We want to find the strain along [010] under uniaxial stress at which Al8In2Sb5P5 (Cm) has a minimum direct gap of 0.87 eV, give or take 0.01 eV. To get there we run r2SCAN calculations in VASP 6.6.1. The list of possible settings is short: 0, +1.5, +3 and +4.5 %. Nothing outside that list can be run.

First we try 0 %. The result is 0.75 eV. Since the first run sat at one end of the range and its value was already too low, there is only one direction left to go. So we move to +1.5 %, which gives 0.83 eV. Closer, but not there yet. Going further, to +3 %, gives 0.87 eV. This result is close enough to the target of 0.87 eV, which ends the search.